Which of the point defects in crystals that contain indium meets a set maximum gap near the Fermi level

This search looked for a maximum gap near the Fermi level of 0.28 eV, within 0.05 eV, among 12 point defects in crystals that contain indium. The maximum gap near the Fermi level was computed candidate by candidate with PBEsol in Quantum ESPRESSO.

The distance to the site's neighbours of each candidate was known from earlier calculations and is listed below.

```
candidate   crystal structure                                                                defect  mean distance to neighbours (Å)
GaInO3               P6_3/mmc                                                               5.56% F                             2.27
AlInP2                   P3m1                                                                25% Zn                             2.37
Y3Sc3InN7                 R3m                                            Pb-doped, cell of 42 atoms                             2.45
Sc3InN4                  C2/m                                            Al-doped, cell of 32 atoms                             2.15
GaIn2P3                  P3m1  Cd-doped, +0.5% biaxial strain in the (0001) plane, cell of 24 atoms                             2.52
Al5InN6                  P3m1                                            Mg-doped, cell of 48 atoms                             2.04
AlGa2In2P5                R3m                                            Zn-doped, cell of 30 atoms                             2.37
ScAl2InO6                  R3                                                              12.5% Si                             1.82
Ga2InAsP2                P3m1                                             S-doped, cell of 24 atoms                             2.50
AlGaInP3                 P3m1                                            Hg-doped, cell of 36 atoms                             2.51
Sc3In2N5                 R-3m                                                                 20% S                             2.63
InP               zinc blende                                            Sc-doped, cell of 32 atoms                             2.54
```

The choice of candidates followed a trend seen in earlier results for point defects in crystals that contain indium: where the distance to the site's neighbours was larger, the maximum gap near the Fermi level was mostly smaller. The first candidate was Pb-doped Y3Sc3InN7, with a calculated maximum gap near the Fermi level of 0.56 eV. Above target, so the search moved to a larger distance to the site's neighbours: Sc-doped InP (2.54 Å) gave 0.86 eV. The rule of thumb failed for Sc-doped InP, whose result lay further from the target. The distance to the site's neighbours was therefore not the whole story, and the search proceeded. Since the value exceeded the target, Sc3In2N5 with 20% S was chosen for its larger distance to the site's neighbours of 2.63 Å. Its result was 0.28 eV. With this result inside the tolerance, the crystal was identified and no further candidates were examined. The search used three runs.